This section looks for an effective hole mass of 0.697 mₑ, to within 0.040 mₑ, among 9 crystals that contain selenium. The effective hole mass of each candidate is computed separately with PBE in VASP. The table below lists the band gap of each candidate from earlier calculations.

```
candidate     structure  band gap (eV)
Na4Bi3SbSe8        R-3m          1.115
BeCd3Te2Se2        P3m1          0.400
Zn3Be3Se2S4          Cm          2.855
VCu3SeS3            R3m          0.941
NaAu3Se2          P-3m1          0.852
Zn4CdTe2Se2S         Cm          0.770
K2Li2GeSe4         Fddd          1.345
Zn2Pb2Te3Se         R3m          0.783
Mg2Pb3Se5        I4/mmm          0.723
```

Since earlier results for crystals that contain selenium mostly pair a larger band gap with a larger effective hole mass, the candidates are chosen accordingly.

1. For the first candidate, NaAu3Se2, the effective hole mass comes out as 0.396 mₑ.
2. The value is too low, so we turn to K2Li2GeSe4, whose band gap is larger at 1.345 eV. Its result is 1.097 mₑ.
3. Joining the last two results by a straight line gives about 1.064 eV as the band gap for the target. Na4Bi3SbSe8, with 1.115 eV, is nearest among those left and gives 1.529 mₑ.
4. Against the rule of thumb, the value for Na4Bi3SbSe8 departs from the target. The band gap is therefore only a partial guide, and the search continues. Being above the target, this calls for a smaller band gap. VCu3SeS3, at 0.941 eV, gives 0.702 mₑ.

The crystal matches the target value 0.697 mₑ within the tolerance, which ends the search.